Search for a target shear modulus among crystals of space group Pm

To identify which of 11 crystals of space group Pm has a shear modulus of 41 GPa within 1 GPa, we compute the shear modulus of individual candidates sequentially with MACE-MPA-0+D3(BJ) in MACE.

For each candidate, the mean nearest-neighbour distance has been determined in earlier calculations. These values are collected below.

```
candidate      mean nearest-neighbour distance (Å)
Ta3SbO10                                      1.94
Al7Ga2InP10                                   2.36
Zn2CdHgSe3S                                   2.47
HfSn3Se3S5                                    2.60
Sb2Te2Se                                      2.95
GaIn3AsP3                                     2.48
LaLuY2O6                                      2.26
Bi2Sb2Te3Se3                                  2.94
Bi4Sb4TeSe5S6                                 2.82
AlIn7As2P6                                    2.52
Al2GaIn5Sb2P6                                 2.50
```

Within crystals of space group Pm, a larger mean nearest-neighbour distance has mostly been found together with a lower shear modulus in previous results, and this observation informs which candidate is examined next.

Calculation of the shear modulus of Al2GaIn5Sb2P6, the first candidate, gives 22 GPa. The result being too low, the search proceeds to Al7Ga2InP10, whose mean nearest-neighbour distance of 2.36 Å is smaller. It returns 41 GPa. This identifies the crystal sought, and no further candidates need to be examined.